The aim was to find which of 13 films with (11-20) faces had an electron affinity of 3.773 eV, within 0.050 eV. The electron affinity was calculated with PBE+D3(BJ) in VASP 6.6.1 for one candidate at a time. Before these calculations, the structures were relaxed with PBE. For each candidate, the band gap obtained in earlier calculations is listed in the table that follows.

```
candidate	crystal structure	film	band gap (eV)
Al4AsP3(11-20)	R3m	3.9 Å	2.19
GaInAs2(11-20)	R3m	8.4 Å	0.92
Cs2GaAgCl6(11-20)	P-3m1	14.8 Å	2.29
MgZnO2(11-20)	R-3m	9.1 Å	1.07
Cs2O(11-20)	R-3m	12.8 Å	0.56
AlGa2SbAs2(11-20)	P3m1	8.3 Å	0.93
ZnHgSe2(11-20)	R3m	8.5 Å	1.03
InBP2(11-20)	P3m1	3.7 Å	0.92
Ge2SnPb(11-20)	R3m	4.5 Å	0.27
AlInSbP(11-20)	P3m1	8.5 Å	0.94
CdSnTe3(11-20)	R3m	8.7 Å	0.76
Al2AsP(11-20)	R3m	6.0 Å	0.36
AlBAs2(11-20)	R3m	9.3 Å	0.43
```

For films with (11-20) faces, previous results indicated that the band gap and the electron affinity mostly moved in opposite directions, those with a larger band gap having a smaller electron affinity. This informed the selection.

1. The first calculation, for AlBAs2(11-20), yielded 4.488 eV.
2. As the value exceeded the target, the next candidate was AlInSbP(11-20), whose band gap was larger at 0.94 eV. The result was 3.931 eV.
3. A linear estimate based on the last two results gave a band gap of about 1.08 eV. The candidate MgZnO2(11-20), with 1.07 eV, was closest and resulted in 3.794 eV.

This crystal matched the target of 3.773 eV, and the search ended after three runs.